# A target effective hole mass among crystals of space group Fd-3m

To find an effective hole mass of 1.88 mₑ within 0.06 mₑ among 11 crystals of space group Fd-3m, the candidates are calculated one by one with PBE in VASP 6.6.1.

Earlier calculations provide the band gap for all candidates. These values are collected below.

| candidate | band gap (eV) |
|---|---|
| HfS2 | 0.67 |
| SrSnSe2 | 1.48 |
| Sr2Ta2O7 | 1.64 |
| Ta2Mn2O7 | 1.36 |
| Hf3N4 | 0.93 |
| La2Ti2O7 | 2.81 |
| Ta2Cd2O7 | 2.02 |
| Pb2SeS | 0.45 |
| Ta2Zn2O7 | 1.62 |
| Ba2Ta2O7 | 1.15 |
| AgReS4 | 1.30 |

Earlier results for crystals of space group Fd-3m show that those with a larger band gap mostly have a larger effective hole mass. This guides the choice of candidates. Starting with HfS2, the effective hole mass is found to be 0.48 mₑ. Too low a value calls for a larger band gap, so Ta2Cd2O7 (2.02 eV) follows. It gives 1.84 mₑ. This crystal fulfils the condition, which concludes the search.